## Screening of crystals of two elements for a chosen value of the band gap

Using CP2K 2026.2 at the revPBE+D3(BJ) level, I search 13 crystals of two elements for a band gap of 3.64 eV, with a tolerance of 0.10 eV, calculating one candidate at a time. The table gives the volume per atom of every candidate, as obtained in earlier calculations.

```
candidate	volume per atom (Å³)
Ag3Au (Cu3Au type)	16.45
Sb8Te9 (R-3m)	30.77
InSe (P6_3/mmc)	29.02
AlN (zinc blende)	10.17
SiSe2 (rutile)	20.40
SrS (rock salt)	26.78
ZnF2 (rutile)	12.14
ZnS (wurtzite)	19.22
RbH (rock salt)	27.18
SiS2 (rutile)	16.49
PbTe (zinc blende)	47.30
MgTe2 (R-3m)	31.80
SiO2 (rutile)	7.82
```

I guide the selection by a trend seen in earlier results for crystals of two elements: a larger volume per atom mostly comes with a smaller band gap.

SiSe2 is calculated first and gives 0.00 eV. Since the value is too low, the next candidate should have a smaller volume per atom. I take SiO2 (7.82 Å³), which yields 5.36 eV. Following a straight line through the last two results, the target should lie near a volume per atom of 11.86 Å³. The closest remaining candidate, ZnF2 at 12.14 Å³, gives 3.58 eV. I therefore take this crystal as the one I was looking for, since its result meets the target within the tolerance. In total I made three runs.